The task is to find the strain along [010] under uniaxial stress that brings the volume per atom of AlGa2As3 (Imm2) to 22.326 Å³. A deviation of up to 0.020 Å³ is accepted. We use PBEsol+D3(BJ) in VASP. The available settings are -1.6, -0.8, 0, +0.8 and +1.6 %. No others can be used.

A first run at −0.8 % gives 22.058 Å³. A value that is too low calls for a change of setting. Since stretching a crystal usually gives it more volume, the change went toward +0.8 %. This gave 22.234 Å³.

The last two runs define a straight line. It meets the target near +1.64 %. The nearest setting we can use is +1.6 %, which gives 22.317 Å³. The result lies within the tolerance. No further runs are needed.